Among 16 films with (110) faces, the search is for a crystal with an electron affinity of 4.713 eV, allowing 0.100 eV. Each candidate's electron affinity is computed in turn with LDA in CP2K. The atomic positions and cell shapes come from a prior relaxation at the r2SCAN level.

Previous calculations have established the band gap of all the candidates, which are summarised in the table below.

```
candidate	crystal structure	film	band gap (eV)
InAgS2(110)	Pna2_1	10.6 Å	0.64
ZrO2(110)	I4_1/amd	7.1 Å	3.15
LaVO4(110)	I4_1/amd	5.3 Å	3.21
Na3BrCl2(110)	I4/mmm	11.4 Å	4.48
YScInN3(110)	I4mm	7.0 Å	0.85
MgO(110)	rock salt	6.0 Å	1.83
RbKIBr(110)	P4/mmm	10.4 Å	3.86
Ga2InP3(110)	Cmc2_1	11.6 Å	1.45
InAgSe2(110)	I-42d	8.6 Å	1.01
BSbO4(110)	I4_1/amd	6.7 Å	1.37
ZnS(110)	zinc blende	9.5 Å	2.24
AlCuS2(110)	I-42d	5.6 Å	1.14
ZnO(110)	zinc blende	11.3 Å	1.06
LaSO(110)	Cmce	8.0 Å	1.79
Cs2SiF6(110)	Fm-3m	9.4 Å	6.39
SiGe(110)	Imm2	3.4 Å, H-capped	1.85
```

In films with (110) faces, as earlier calculations show, a larger band gap mostly coincides with a smaller electron affinity. The search takes this tendency as its guide. The first candidate is RbKIBr(110), whose electron affinity comes out as 2.103 eV. The last result lies below the target, which points to a crystal with a smaller band gap. ZnO(110), at 1.06 eV, produces 5.233 eV. A linear estimate from the last two results gives a band gap of about 1.53 eV. Ga2InP3(110) is nearest among those left. Its band gap is 1.45 eV, and it gives 4.059 eV. Linear estimation gives a band gap of about 1.23 eV for the target. Among the candidates left, AlCuS2(110) lies nearest at 1.14 eV, and its result is 4.659 eV. The result identifies this crystal as the one sought, which concludes the search.